Finding the biaxial strain in the (001) plane at which Y3TaO7 (C222_1) reaches a chosen mean nearest-neighbour distance

Problem: at which biaxial strain in the (001) plane does the mean nearest-neighbour distance of Y3TaO7 (C222_1) reach 2.107 Å, within 0.002 Å? We answer this with PBEsol calculations in VASP 6.6.1. Calculations are available only at the following settings: -3, -1.5, 0, +1.5 and +3 %.

At 0 %, the first result is 2.088 Å.

So far the result is too low. We know that stretching a crystal usually moves its atoms apart. Following that, the next run uses +3 % and yields 2.107 Å.

Since this result is within the tolerance of the target, no further run is needed.